## Pressure and the lattice parameter a of SrCN2 (R-3m)

This section asks one question. What pressure gives SrCN2 (R-3m) a lattice parameter a of 3.8134 Å, within 0.0100 Å? Runs with PET-OMat-S in UPET settle it. Only the settings 0, 2, 4, 6 and 8 GPa are available for runs.

The search begins at 0 GPa, with a result of 4.0316 Å. The current result is too high. Because pressure usually shortens the lattice parameters, the search turned to 4 GPa, which gave 3.9134 Å.

Drawing a straight line through the last two results gives about 7.4 GPa. The run at 8 GPa, the nearest setting, yields 3.8170 Å. This meets the target of 3.8134 Å within the tolerance. The search ends after three runs.

All runs described above are listed here in order.

```
pressure (GPa)   a (Å)
0               4.0316
4               3.9134
8               3.8170
```